**Matching a prescribed effective hole mass within a set of crystals of space group P3m1 that contain sulfur**

Among 14 crystals of space group P3m1 that contain sulfur, we search for one with an effective hole mass of 0.343 mₑ within 0.030 mₑ. Candidates are computed one by one using LDA in VASP.

The table below lists the minimum direct gap of each candidate, known from earlier calculations.

| candidate | minimum direct gap (eV) |
|---|---|
| Ga3InSe3S | 0.77 |
| In4Se3S | 0.30 |
| Zn5HgS6 | 0.89 |
| Mg3ZnS4 | 2.65 |
| CdZnS2 | 1.22 |
| Mo2SeS3 | 1.41 |
| Sn3Se2S4 | 1.04 |
| Ga4In4Se7S | 0.39 |
| LiBS2 | 1.35 |
| HfSeS | 1.40 |
| SiSeS | 1.36 |
| Mg3TeS2 | 1.20 |
| ZnHgS2 | 0.36 |
| Sn5Se2S8 | 1.08 |

Earlier results for crystals of space group P3m1 that contain sulfur indicate that those with a larger minimum direct gap mostly have a larger effective hole mass, which is used to guide the search.

We begin with Sn3Se2S4, obtaining 0.551 mₑ. Since the value is too high, Ga4In4Se7S is tried next, having a smaller minimum direct gap of 0.39 eV. It yields 0.131 mₑ. Following a straight line through the last two results points to a minimum direct gap of roughly 0.72 eV. The nearest candidate, Ga3InSe3S with 0.77 eV, gives 0.210 mₑ. A larger minimum direct gap is needed, and Zn5HgS6 (0.89 eV) is calculated next, returning 0.478 mₑ. Combining the completed calculations with the search criterion places the minimum direct gap of the sought crystal between 0.77 eV and 0.89 eV. None of the untested candidates lies within this window. Among the crystals computed so far, Ga3InSe3S came closest, with 0.210 mₑ.